The question is at which pressure the band gap of ZrHf4O10 (C2/m) reaches 3.65 eV, within 0.01 eV. Calculations with PBEsol in VASP 6.6.1 are used to answer it. The accessible settings are limited to 0, 2.5, 5 and 10 GPa.

The first setting tried is 0 GPa. It gives 3.60 eV. The opening run, at an outermost setting, returned a value below the target. All remaining candidates lie on one side of it. The search continues with 5 GPa, which gives 3.65 eV. This lies within the tolerance of the target, and the search ends.